**What number of layers gives GaS (P6_3/mmc) the ionisation energy we are after**

You wanted to know what number of layers brings the ionisation energy of GaS (P6_3/mmc) to 5.975 eV, give or take 0.030 eV. I ran r2SCAN calculations in VASP to find out. The structures had already been relaxed with PBE+D3(BJ) before any of these calculations. The calculations can only be run at 1, 2, 3 and 4 layers.

Starting at 2 layers, I obtained 6.233 eV.

Since the result is above the target and one run says nothing about the direction, I ran a second calculation at 1 layer, which came to 6.566 eV.

The value moved away from the target, so I went back the other way to 3 layers and got 6.077 eV.

The change was in the right direction, only too small. The next run, further on at 4 layers, gave 5.995 eV.

That falls within the tolerance, so no further runs were needed.